Our goal is to find, among 13 crystals that contain lead, a crystal with a volume per atom of 17.0 Å³, to within 0.7 Å³. The volume per atom is calculated with r2SCAN+rVV10 in the unnamed plane-wave code, one candidate at a time.

For every candidate we already know the mean atomic mass, listed below.

```
candidate  structure  mean atomic mass (u)
PbS        CsCl type                   120
Hf2PbN4         Pmm2                    89
MgPb2Se3        Cmmm                   113
Mg3PbO4           Pm                    43
Tl2PbCl4      P4/mmm                   108
PbSe2       fluorite                   122
PbO2       CdI2 type                    80
PbO           P4/nmm                   112
PbSe            Cmcm                   143
PbSe       rock salt                   143
PbF2        fluorite                    82
PbTe       rock salt                   167
BePb2P2         R-3m                    97
```

To choose the next candidate, we lean on earlier results for crystals that contain lead, which show that those with a higher mean atomic mass mostly have a larger volume per atom.

We start with BePb2P2, and its volume per atom comes out as 23.3 Å³. The result exceeds the target. The next choice, PbO2, has a lower mean atomic mass of 80 u and gives 14.3 Å³. If we draw a straight line through the last two points, the target sits near a mean atomic mass of 85 u. The nearest remaining candidate is PbF2, at 82 u, which gives 17.1 Å³. This result is close enough to 17.0 Å³, which makes it the crystal we were after.